We want to find the biaxial strain in the (010) plane at which RhRu (P2/m) has a volume per atom of 13.80 Å³, give or take 0.02 Å³. To get there we run PET-OMAD-S calculations in UPET. The settings we can run are 0, +0.75, +1.5 and +2.25 %, and those are the only ones available to us.

We begin at 0 %, which gives 13.38 Å³. Here the physics tells us where to go: stretching a crystal usually gives it more volume. Our value is too low, so we step to +0.75 % and get 13.51 Å³. From the last two runs, a linear estimate says about +2.42 %. We go to +2.25 %, as close as we can get, and the result is 13.79 Å³. This result is close enough to the target of 13.80 Å³, which ends the search.